Searching among crystals of four elements for a prescribed band gap

We search 13 crystals of four elements for one with a band gap of 3.01 eV to within 0.07 eV, computing each candidate in turn with r2SCANh in VASP. Before the calculations, each crystal structure was relaxed with HSE06.

For all candidates, the mean atomic mass is available beforehand:

```
candidate    structure  mean atomic mass (u)
AlCdSbTe           R3m                  97.2
CuAg3Sb4S8          Pm                  70.7
Ba2HfTiO6       P4/mmm                  59.7
CuAg5As2S8          C2                  63.1
Cd2Cu3AgI8          C2                 109.9
ZnGaAsS            R3m                  60.5
Ga2CuAgSe4         I-4                  78.3
MgSnAsP     I2_12_12_1                  62.2
AlGaCu2Te4          Pc                  91.8
MgSnSbP     I2_12_12_1                  73.9
Cd4Te2SeS           Cm                 102.0
ZnAg2SiS4          I-4                  54.7
Ca2HfTiO6       P4/mmm                  40.3
```

For crystals of four elements, a smaller band gap has mostly been found together with a higher mean atomic mass, and the selection relies on this. The search begins with AlGaCu2Te4. Its calculated band gap is 1.48 eV. The result falls short of the target. We turn to Ca2HfTiO6, whose mean atomic mass is lower at 40.3 u, and obtain 3.00 eV. This is the crystal sought, and the search ends after two runs.